Selection of a crystal by maximum gap near the Fermi level from point defects in crystals that contain tin

The task was to identify which of 11 point defects in crystals that contain tin has a maximum gap near the Fermi level of 0.401 eV within 0.080 eV. The maximum gap near the Fermi level was computed successively for individual candidates with PBEsol in the unnamed plane-wave code.

The following table gives the distance to the site's neighbours of the candidates, taken from earlier calculations.

\begin{tabular}{lrrr}
\hline
candidate & crystal structure & defect & mean distance to neighbours (Å) \\
\hline
Si4SnC5 & Cm & Ga-doped, cell of 50 atoms & 2.036 \\
Si3SnO8 & Immm & In-doped, cell of 48 atoms & 2.050 \\
Si3SnC4 & P3m1 & 8.33\% In, −1.5\% biaxial strain in the (0001) plane & 2.118 \\
Ba2TiSnO6 & Amm2 & As-doped, cell of 30 atoms & 2.424 \\
Zn3Al2SnO8 & Cm & Ga-doped, cell of 28 atoms & 1.932 \\
SrSnS3 & Pnma & In-doped, cell of 40 atoms & 2.630 \\
ZnAg2SnS4 & I-42m & Ge-doped, cell of 32 atoms & 2.264 \\
SnSiO4 & I-4 & 12.5\% F & 1.624 \\
Ge2SnO6 & C2/c & V-doped, cell of 36 atoms & 1.949 \\
Ag2HgSnSe2S2 & C2 & 25\% Au & 2.659 \\
SnO2 & rutile & 12.5\% Na & 2.237 \\
\hline
\end{tabular}

The choice of candidates was guided by earlier results for point defects in crystals that contain tin, in which a larger distance to the site's neighbours mostly goes with a smaller maximum gap near the Fermi level.

The search started with V-doped Ge2SnO6, whose maximum gap near the Fermi level comes out as 2.352 eV. As the result exceeds the target, we turned to a crystal with a larger distance to the site's neighbours, namely In-doped SrSnS3 (2.630 Å), which yields 0.504 eV. The value lies above the target. The next candidate, Ag2HgSnSe2S2 with 25% Au, has a larger distance to the site's neighbours of 2.659 Å and gives 0.431 eV. As this value matches the target within the tolerance, the search ends with this crystal, after three runs in total.